We are given 10 crystals of space group R-3m that contain nitrogen. We look for one whose effective electron mass equals 0.56 mₑ to within 0.05 mₑ. Each candidate is calculated separately with PBEsol in Quantum ESPRESSO.

We already know the band gap for every candidate from earlier calculations. They are collected in the following table.

| candidate | band gap (eV) |
|---|---|
| LiN3 | 3.61 |
| NaN3 | 4.00 |
| Y2In3N5 | 1.21 |
| Y2ScInN4 | 0.76 |
| ZnGeN2 | 0.76 |
| Sc5Al3N8 | 0.36 |
| KN3 | 4.34 |
| Zr3Ge3N8 | 1.14 |
| Zr3Sn3N8 | 1.76 |
| YGaN2 | 1.44 |

Earlier results for crystals of space group R-3m that contain nitrogen show a trend. Those with a larger band gap mostly have a larger effective electron mass. We use this to guide the choice. A first calculation for KN3 yields an effective electron mass of 1.09 mₑ. The result exceeds the target. The next candidate should have a smaller band gap. We take Zr3Sn3N8, whose band gap is 1.76 eV, and obtain 0.52 mₑ. The tolerance is met. We have found the crystal after two runs.